At which pressure does the minimum direct gap of H5C9SClO (P-1) reach 1.34 eV, give or take 0.01 eV? Calculations with r2SCAN+D3(BJ) in the unnamed plane-wave code can answer that. The choice is limited to the settings that can actually be calculated, namely 0, 1.5, 3 and 4.5 GPa.

A first calculation at 0 GPa yields 1.44 eV. The opening run sat at one end of the range of settings, and its value was too high. With only one direction left to explore, we move to 3 GPa, which produces 1.29 eV.

A linear estimate from the last two runs points to about 2.0 GPa. The nearest setting we can use is 1.5 GPa, and it gives 1.34 eV. With this result inside the tolerance, the search is complete after three runs.